At which biaxial strain in the (10-10) plane does the mean nearest-neighbour distance of BaO (NiAs type) come to 2.72 Å, within 0.01 Å? We answer this with r2SCAN calculations in VASP 6.6.1. Calculations are only available at the following settings: -3, -2, -1 and 0 %.

The first run, at 0 %, gives 2.74 Å.

With the value too high at this point, the physics helps: stretching a crystal usually moves its atoms apart. Following that, the next setting is −2 %, which gave 2.70 Å.

The linear estimate from the last two runs is about −1.0 %. The nearest setting we can use is −1 %, and it gives 2.72 Å.

This meets the target of 2.72 Å within the tolerance, so no further runs are needed.